**Selection of a crystal with a target mean nearest-neighbour distance from crystals of space group Im-3m**

Calculations with AM05 in SIESTA are used to identify which of 8 crystals of space group Im-3m has a mean nearest-neighbour distance of 3.788 Å, within 0.040 Å. The candidates are treated one at a time. For all candidates, the mean atomic mass is available beforehand. The values are as follows.

| candidate | mean atomic mass (u) |
|---|---|
| CsK3Au4 | 129.8 |
| Cs3KAu4 | 153.2 |
| In4Ni3Ag | 92.9 |
| LiZn3Ag4 | 79.3 |
| Cs4I3Br | 124.0 |
| Cs4IBr3 | 112.3 |
| Li3ZnAg4 | 64.7 |
| Sc4CuAu3 | 104.3 |

Earlier results for crystals of space group Im-3m show that those with a higher mean atomic mass mostly have a larger mean nearest-neighbour distance. This guides the choice of candidates. A first calculation for Li3ZnAg4 yields 2.681 Å. This is too low, so a crystal with a higher mean atomic mass is taken next: Cs4I3Br, whose mean atomic mass is 124.0 u. It gives 3.920 Å. A straight line through the last two results puts the target at a mean atomic mass of about 117.7 u. Cs4IBr3 comes nearest among those left, at 112.3 u. It gives 3.802 Å. The search is complete, since this crystal meets the target, 3.788 Å.